### Screening crystals that contain barium for a target Young's modulus

Which of 10 crystals that contain barium has a Young's modulus of 54 GPa, within 8 GPa? The candidates are calculated one by one with SevenNet-l3i5 in SevenNet. Earlier calculations provide the formation energy for each candidate, as given in the following table.

```
candidate          structure  formation energy (eV/atom)
Ba3HfTi2O9             P-3m1                      -3.177
Ba3HfSn2O9              Cmmm                      -2.596
BaCaSn2O6             P4/mmm                      -2.123
BaCoCuAs2              I-4m2                      -0.532
Ba3LaSi8                Cmmm                      -0.395
BaAl2Ga2                C2/m                      -0.379
Ba2SrO3                P-3m1                      -2.560
BaMgGe          half-Heusler                      -0.378
Ba6GaBiO2             P4/mmm                      -1.379
Ba3Mg2ZnB3O9F3            R3                      -2.847
```

Earlier results for crystals that contain barium show that those with a higher formation energy mostly have a lower Young's modulus. This guides the choice of candidates.

For BaMgGe, the first candidate, the calculated Young's modulus is 33 GPa. The result lies below the target. Moving to a lower formation energy, the next candidate is BaCoCuAs2, at -0.532 eV/atom, and it gives 49 GPa. This crystal is the one looked for, and no further candidates need to be examined.